The elastic constant C33 across crystals of space group P3m1: finding a match

Our goal is a crystal with an elastic constant C33 of 331 GPa, within 10 GPa, among 12 crystals of space group P3m1. With MACE-MPA-0 in MACE 0.3.16, we calculate one candidate at a time until we find one.

Before starting, we gather the volume per atom of each candidate from earlier calculations in the following table.

```json
[
  {"candidate": "ZrWN", "volume per atom (Å³)": 13.83},
  {"candidate": "ScAlBN3", "volume per atom (Å³)": 10.24},
  {"candidate": "CuAgIrRu", "volume per atom (Å³)": 14.55},
  {"candidate": "CaZnTeSe", "volume per atom (Å³)": 33.23},
  {"candidate": "La2LuScO6", "volume per atom (Å³)": 14.45},
  {"candidate": "Al3CoAg2", "volume per atom (Å³)": 15.23},
  {"candidate": "ZnSiCS", "volume per atom (Å³)": 14.54},
  {"candidate": "Ni2Ir5Si2Ge2", "volume per atom (Å³)": 14.07},
  {"candidate": "Co3Ru2W", "volume per atom (Å³)": 12.95},
  {"candidate": "ZrWC2", "volume per atom (Å³)": 14.03},
  {"candidate": "InAgAuPd3", "volume per atom (Å³)": 17.10},
  {"candidate": "Hf2Ge3SnO9", "volume per atom (Å³)": 14.42}
]
```

We can guide the search with a trend seen in earlier results for crystals of space group P3m1: where the volume per atom is larger, the elastic constant C33 is mostly lower. The first candidate is Co3Ru2W, and the calculation gives 396 GPa. Because the value is above the target, we look for a larger volume per atom and take Al3CoAg2 (15.23 Å³). Its result is 198 GPa. From the last two results, a linear estimate gives a volume per atom of roughly 13.70 Å³. Among the candidates left, ZrWN is nearest with 13.83 Å³. The result is 326 GPa. With this result the search is over, because this crystal is the one being sought.